# Selecting a crystal with a target Debye temperature from crystals that contain sulfur

From 12 crystals that contain sulfur, a crystal with a Debye temperature of 162.5 K, within 10.0 K, was sought. Each candidate was calculated individually with PET-MAD-S 1.6 in UPET. Known values of the mean atomic mass for all candidates were as follows.

| candidate | structure | mean atomic mass (u) |
|---|---|---|
| CdHgS2 | P3m1 | 94.3 |
| TiCu4GeSe3S3 | Cm | 59.0 |
| Mg2ZnSeS2 | Cm | 42.8 |
| Zn5Hg3SeS7 | P3m1 | 77.0 |
| Hg4Se3S | P3m1 | 133.9 |
| PtSn3S8 | R-3m | 67.3 |
| TiSO4 | Cmmm | 24.0 |
| Hf4SeS7 | R3m | 84.8 |
| Cd2Hg2SeS3 | Pmm2 | 100.1 |
| CdCu2GeS4 | Aem2 | 55.0 |
| In2TeS | R-3m | 97.3 |
| Ru2SnSeS2 | Pc | 77.3 |

The choice was guided by earlier results for crystals that contain sulfur, in which a higher mean atomic mass mostly went with a lower Debye temperature.

For Zn5Hg3SeS7, the first crystal calculated, the result was 238.5 K.

The next candidate, CdHgS2, was chosen for its higher mean atomic mass of 94.3 u, because the previous value was too high. It gave 170.8 K.

This value agreed with the target of 162.5 K within the tolerance, and the crystal was taken as the one sought.